## Identifying a crystal with a given formation energy among crystals that contain magnesium

We sought to identify which of 11 crystals that contain magnesium has a formation energy of -0.593 eV/atom, to within 0.090 eV/atom, by calculating the formation energy of one candidate at a time with PBE in SIESTA. For reference, the previously calculated volume per atom of each candidate is given in the table.

| candidate | volume per atom (Å³) |
|---|---|
| MgCu3SeS3 (Pm) | 20.29 |
| Mg2Hg2Te3Se (Fmm2) | 34.05 |
| SrLi2MgP2O8 (P-3) | 11.10 |
| Mg8TeSeS6 (Cm) | 25.30 |
| Mg6ZnCd3O10 (Pm) | 10.94 |
| Mg2ZnCdO4 (P4/mmm) | 11.14 |
| MgHgTe2 (P3m1) | 35.95 |
| Mg2SbBr (R-3m) | 27.17 |
| Ca2MgMoO6 (I4/m) | 11.92 |
| Mg2Cu2SeS3 (P3m1) | 21.74 |
| MgSiN2 (P-6m2) | 13.49 |

For crystals that contain magnesium, previous calculations indicate that those with a larger volume per atom mostly also have a higher formation energy, and the next candidate was chosen on this basis.

The first candidate, Mg2ZnCdO4, gave a formation energy of -1.926 eV/atom.

With the result below the target, the search moved to Mg2Cu2SeS3, whose volume per atom is larger at 21.74 Å³, and obtained -0.686 eV/atom.

Since the value was too low, Mg8TeSeS6 was calculated next, its volume per atom of 25.30 Å³ being larger. The result was -1.334 eV/atom.

Mg8TeSeS6 did not follow the expected trend and moved the result away from the target. Since the volume per atom evidently does not account for everything, further candidates were calculated. To raise the value, a candidate with a larger volume per atom was selected. Mg2Hg2Te3Se, with 34.05 Å³, gave -0.604 eV/atom.

This crystal thus satisfies the target of -0.593 eV/atom and concludes the search.